The task is to find the strain along [0001] under uniaxial stress at which the density of MgHgO2 (R-3m) reaches 8.000 g/cm³, within 0.006 g/cm³. We answer it with PBEsol calculations in VASP 6.6.1. Here the available settings are -1.2, 0, +1.2 and +2.4 %, and results exist for no others.

Starting at +1.2 %, the result is 7.957 g/cm³. The result up to now is too low. It is known that stretching a crystal usually lowers its density, so the setting should be changed in that sense, and we therefore try 0 %, obtaining 7.999 g/cm³. This is within the tolerance, so the search ends here after two runs.